This search asks which of 8 crystals that contain titanium reaches a density of states near the Fermi level of 0.29 states/eV per atom, within 0.02 states/eV per atom. The density of states near the Fermi level is computed for a single candidate at each step, with r2SCAN in the unnamed plane-wave code.

From earlier calculations we already know the volume per atom of each candidate:

| candidate | volume per atom (Å³) |
|---|---|
| Ti3Ru (Cmcm) | 15.59 |
| TiCo (CsCl type) | 13.33 |
| TiCoCu (Imma) | 12.49 |
| TiVC2 (P-6m2) | 11.20 |
| TiMo7 (P4/mmm) | 15.60 |
| TiWC2 (P-4m2) | 12.90 |
| TiMoGe (P3m1) | 16.54 |
| TiAl2BiO6 (R32) | 10.08 |

Earlier results give us a hint for crystals that contain titanium. Those whose volume per atom is larger mostly have a density of states near the Fermi level that is higher, so we pick candidates with that in mind. Our first calculation is for TiCoCu, and it gives a density of states near the Fermi level of 0.87 states/eV per atom. Too high. We move to TiAl2BiO6, whose volume per atom is smaller at 10.08 Å³, and get 0.29 states/eV per atom. That lies close enough to 0.29 states/eV per atom, so this is the crystal the search was meant to find.